**Shear strain between [110] and [001] as a route to a target band gap in MgS (rock salt)**

Which shear strain between [110] and [001] gives MgS (rock salt) a band gap of 2.699 eV, within 0.010 eV, is determined here by calculations with PBE in GPAW 26.7.0. Runs could be performed at 0, +1.5, +3 and +4.5 % and at no other settings.

At 0 %, the first run yields 2.768 eV. With the first run placed at the extreme end of the range and its result too high, the search could only move in one direction. +1.5 % was therefore tried next, giving 2.696 eV. Since this is within the tolerance of the target value, the search was complete after two runs. For exactly 2.699 eV, interpolation between the runs suggests about +1.44 %.